## Determination of the share of K replaced by Rb that gives K2SnI6 (P2_1/c) a prescribed density

This entry determines the share of K replaced by Rb at which K2SnI6 (P2_1/c) attains a density of 4.294 g/cm³, within a tolerance of 0.010 g/cm³. The calculations use r2SCAN and were run in VASP. It should be understood that results can be obtained solely at 0, 25, 50, 75 and 100 %.

Starting at 25 %, one obtains 4.192 g/cm³. Being too low, this value calls for a second run, since the direction of change cannot be inferred from one result. At 50 % the value is 4.243 g/cm³. A straight line through the last two runs reaches the target at about 75 %. The nearest available setting is 75 %, which gives 4.300 g/cm³. The deviation from the target is within the tolerance, and the search ends here.